The strain along a shortest lattice vector under uniaxial stress at which Sn2SeS3 (single layer) reaches a chosen electron affinity

For Sn2SeS3 (single layer), the electron affinity is to be brought to 5.61 eV, within 0.02 eV, by choosing the strain along a shortest lattice vector under uniaxial stress. Calculations with PBEsol in VASP at different settings settle the question. Calculations are available only at 0, +1.5, +3 and +6 %, so the answer has to be chosen from among these settings.

A first calculation at +3 % yields 5.44 eV. Since the result is too low and a single point gives no direction, a second run at +6 % is needed. It yields 5.61 eV. The result agrees with 5.61 eV to within the tolerance, and no further runs are needed.